### Selecting a crystal by shear modulus from crystals of the Cu3Au type

A shear modulus of 84 GPa, within 3 GPa, is the target for a search among 15 crystals of the Cu3Au type. The calculations use PET-OMAD-S in UPET, one candidate after another. The volume per atom of each candidate is known from earlier calculations and is listed below.

| candidate | volume per atom (Å³) |
|---|---|
| AgMo3 | 15.37 |
| Pt3Rh | 14.61 |
| Ag3Pt | 16.06 |
| Pd3Sn | 15.67 |
| Au3Pt | 16.37 |
| Pt3Ge | 14.95 |
| CuPt3 | 14.15 |
| Ti3Hg | 16.92 |
| Cu3Pt | 12.32 |
| Li3Ag | 16.35 |
| NaZn3 | 16.75 |
| V3Cu | 12.54 |
| NbIr3 | 14.64 |
| CdAu3 | 17.45 |
| Pt3Pb | 16.85 |

Earlier results for crystals of the Cu3Au type show that those with a larger volume per atom mostly have a lower shear modulus. This guides the choice among the candidates.

The calculation for Ag3Pt comes first and yields 43 GPa.

To raise the result, a crystal with a smaller volume per atom is taken: Pt3Rh (14.61 Å³). Its result is 85 GPa.

Its result meets the target of 84 GPa within the tolerance, and the search among the crystals ends.